Matching a target change in volume per atom within molybdenum-doped crystals

Target: a change in volume per atom of -0.461 %, within 0.100 %. Candidates: 12 molybdenum-doped crystals. I calculate them one by one with EAM, in LAMMPS.

Each candidate's distance to the site's neighbours, taken from earlier calculations, is shown below.

| candidate | crystal structure | defect | mean distance to neighbours (Å) |
|---|---|---|---|
| ZrNi5 | F-43m | Mo-doped, cell of 24 atoms | 2.75 |
| ZrFe2 | cubic Laves | Mo-doped, cell of 24 atoms | 2.49 |
| FeNi3 | I4/mmm | Mo-doped, cell of 32 atoms | 2.54 |
| Ni | fcc | Mo-doped, cell of 27 atoms | 2.52 |
| Cu | fcc | Mo-doped, cell of 27 atoms | 2.59 |
| Co3W | P6_3/mmc | Mo-doped, cell of 24 atoms | 2.60 |
| Ta | bcc | Mo-doped, cell of 32 atoms | 2.87 |
| Fe | bcc | Mo-doped, cell of 32 atoms | 2.53 |
| Ti | hcp | Mo-doped, cell of 36 atoms | 2.92 |
| TiAu4 | I4/m | Mo-doped, cell of 30 atoms | 2.89 |
| W | bcc | Mo-doped, cell of 32 atoms | 2.74 |
| Fe2Ni | CdI2 type | Mo-doped, cell of 27 atoms | 2.53 |

Previous results for molybdenum-doped crystals link distance to the site's neighbours and change in volume per atom. Those with a larger distance to the site's neighbours mostly have a smaller change in volume per atom, and I choose on that basis. Starting with Mo-doped Fe2Ni: 1.363 %. Too high. Moving to a larger distance to the site's neighbours, the next choice is Mo-doped Ta (2.87 Å), which yields -0.486 %. This is the crystal I was looking for.